## Setting the mean nearest-neighbour distance of PbI2 (single layer) through the biaxial strain in its plane

For PbI2 (single layer), the biaxial strain in its plane is sought at which the mean nearest-neighbour distance comes to 3.252 Å within 0.001 Å. The runs use r2SCAN in GPAW. Calculations are available only at the following settings: -1, -0.5, 0, +0.5 and +1 %.

A first run is made at -1 %. It gives 3.248 Å.

Because stretching a crystal usually moves its atoms apart and the value so far is too low, 0 % is the setting to try next. It gives 3.256 Å.

A straight line through the two latest runs gives about -0.50 %. Rounded to the nearest setting, -0.5 %, the run yields 3.252 Å.

With this value inside the tolerance, the search is complete after three runs.

The runs appear in the table below in the order in which they were carried out.

\begin{tabular}{lr}
\hline
strain (\%) & mean nearest-neighbour distance (Å) \\
\hline
-1 & 3.248 \\
0 & 3.256 \\
-0.5 & 3.252 \\
\hline
\end{tabular}